The question here is at which strain along [100] under uniaxial stress the uniaxial stress of TaNb3Se8 (P2/m) reaches 0.547 GPa, within 0.070 GPa, and calculations with MACE-MPA-0 in MACE 0.3.16 are used to answer it. Only the settings -1.5, -0.75, +0.75 and +1.5 % are open to calculation, which means that the value in question has to be located within this fixed set.

The first run, at -0.75 %, gives -0.412 GPa.

It is known that more stretching needs more tensile stress. With the current value too low, this fixes the side on which the search must continue, and the run with +0.75 % returned 0.319 GPa.

The last two runs, joined by a straight line, suggest that the target is reached at about +1.22 %. We therefore take +1.5 %, the nearest setting, and obtain 0.558 GPa.

With 0.558 GPa at +1.5 %, the target of 0.547 GPa is met, and the search ends after three runs.